For 10 crystals that contain copper, the question is which one has a formation energy of -0.270 eV/atom within 0.020 eV/atom. Runs use LDA with the unnamed code, one crystal at a time. Known values of mean atomic mass for all candidates:

| candidate | structure | mean atomic mass (u) |
|---|---|---|
| NiCu3 | R-3m | 62.33 |
| EuMg2Cu9 | P6_3/mmc | 64.37 |
| CoNiCuPt | Pmmm | 94.06 |
| TaCu | WC type | 122.25 |
| FeCu3Se2S2 | P-42m | 58.57 |
| SrLaCuO4 | I4mm | 50.58 |
| Ti2TaCu3 | P3m1 | 77.89 |
| Cu3Au3Bi2 | Amm2 | 149.94 |
| Cu2SnS3 | Cc | 57.00 |
| Ni2Cu3Au3 | P2/m | 112.37 |

Earlier results for crystals that contain copper show that those with a higher mean atomic mass mostly have a higher formation energy. This trend guides the choice of candidates, and it applies only to crystals that contain copper. The first candidate is CoNiCuPt, with a formation energy of 0.023 eV/atom. Too high: the search moves to a lower mean atomic mass, choosing Ti2TaCu3 (77.89 u). The result is 0.155 eV/atom. Ti2TaCu3 does not follow the rule of thumb, and the mean atomic mass evidently is not all that matters. The search goes on. The next candidate, NiCu3, has a lower mean atomic mass of 62.33 u and gives -0.003 eV/atom. This is too high, so a crystal with a lower mean atomic mass is next: SrLaCuO4, with 50.58 u. It gives -2.580 eV/atom. The last two results, joined by a straight line, point to a mean atomic mass of about 61.11 u. Of the remaining crystals, FeCu3Se2S2 (58.57 u) is nearest, with -0.275 eV/atom. The value lies within the tolerance, so this crystal is the answer to the search.